The aim here is to find the biaxial strain in the (0001) plane that gives GaIn3Se2S2 (P3m1) a density of 5.07 g/cm³, within 0.02 g/cm³. I ran the calculations with PET-MAD-S 1.6+D3(BJ) in UPET. Runs can be done at -3, -1.5, 0, +1.5 and +3 % and at no other setting.

I began with a run at 0 % and got 4.96 g/cm³. The current value is too low. Stretching a crystal usually lowers its density, so I chose -3 % as the next setting. It gave 5.19 g/cm³. A linear estimate from the last two runs points to about -1.4 %. I used -1.5 %, the closest available setting, and it gave 5.07 g/cm³. Since this lies within the tolerance, no further runs were needed. The search took three runs in total.